Goal: among 15 crystals that contain fluorine, find one whose Debye temperature is 249.92 K within 10.00 K. Calculations use PBEsol in Quantum ESPRESSO, one crystal at a time. For each candidate, the volume per atom is known from earlier calculations:

| candidate | structure | volume per atom (Å³) |
|---|---|---|
| BaIF | P4/nmm | 28.0 |
| K2HF | P4/mmm | 19.6 |
| Pb2ClF3 | R3m | 20.5 |
| BaClF | P4/nmm | 22.8 |
| SrIF | P4/nmm | 26.2 |
| CsK3F4 | Pm-3m | 21.0 |
| Na2MgF4 | I4/mmm | 12.7 |
| LaCN2F | Cmcm | 12.9 |
| YOF | R-3m | 12.9 |
| HfNF | half-Heusler | 11.2 |
| Cs2InAgF6 | Fm-3m | 18.3 |
| SrCdF4 | R-3m | 14.4 |
| RbZnF3 | cubic perovskite | 13.8 |
| Cs2RbInF6 | Fm-3m | 20.9 |
| CaIF | P4/nmm | 23.8 |

Earlier results show a trend for crystals that contain fluorine. A larger volume per atom usually comes with a lower Debye temperature. We choose candidates with this in mind.

For LaCN2F, the first candidate, the Debye temperature is 399.65 K.

This is too high, so we pick a crystal with a larger volume per atom: K2HF, at 19.6 Å³. It gives 327.70 K.

The linear estimate is a volume per atom of about 26.8 Å³. The closest remaining candidate is SrIF, at 26.2 Å³, which gives 185.14 K.

A line through the last two points suggests a volume per atom of roughly 23.2 Å³. Among those left, BaClF is closest at 22.8 Å³ and gives 245.43 K.

This is the crystal we wanted. We stop here.